Which biaxial strain in the (001) plane gives SiSn (C2/c) a mean nearest-neighbour distance of 2.489 Å, within 0.001 Å? Runs with GFN1-xTB in tblite settle the question. Calculations are available only at the following settings: -1, -0.5, 0, +0.5 and +1 %.

The first run, at 0 %, gives 2.482 Å.

The result is too low, and because stretching a crystal usually moves its atoms apart, the next setting is +0.5 %. It yields 2.485 Å.

A linear estimate from the last two runs points to about +1.17 %. The closest setting available is +1 %, which gives 2.489 Å.

This is within the tolerance, which ends the search after three runs.